The aim is to find, among 12 single layers, one with an in-plane Young's modulus of 95 N/m to within 3 N/m. Each candidate is calculated in turn with PW91 in SIESTA. Known values of the mean nearest-neighbour distance, from earlier calculations, are as follows:

```json
[
  {"candidate": "CdO", "mean nearest-neighbour distance (Å)": 2.2985},
  {"candidate": "PbCl2", "mean nearest-neighbour distance (Å)": 2.9558},
  {"candidate": "ScTeI", "mean nearest-neighbour distance (Å)": 2.9232},
  {"candidate": "BiSbTe2Se", "mean nearest-neighbour distance (Å)": 3.0300},
  {"candidate": "HfSeS", "mean nearest-neighbour distance (Å)": 2.6035},
  {"candidate": "GeTe", "mean nearest-neighbour distance (Å)": 2.7726},
  {"candidate": "GeO", "mean nearest-neighbour distance (Å)": 1.9560},
  {"candidate": "PbI2", "mean nearest-neighbour distance (Å)": 3.2864},
  {"candidate": "PbBr2", "mean nearest-neighbour distance (Å)": 3.0914},
  {"candidate": "SnO", "mean nearest-neighbour distance (Å)": 2.1763},
  {"candidate": "GeSe", "mean nearest-neighbour distance (Å)": 2.5846},
  {"candidate": "CaO", "mean nearest-neighbour distance (Å)": 2.3512}
]
```

Earlier results for single layers show that those with a larger mean nearest-neighbour distance mostly have a lower in-plane Young's modulus. This guides the choice of candidates.

The calculation for PbBr2, the first candidate, yields an in-plane Young's modulus of 14 N/m.

Too low. The next choice is CdO, whose mean nearest-neighbour distance of 2.2985 Å is smaller, and its result is 93 N/m.

This is within the tolerance, so this crystal is the one sought.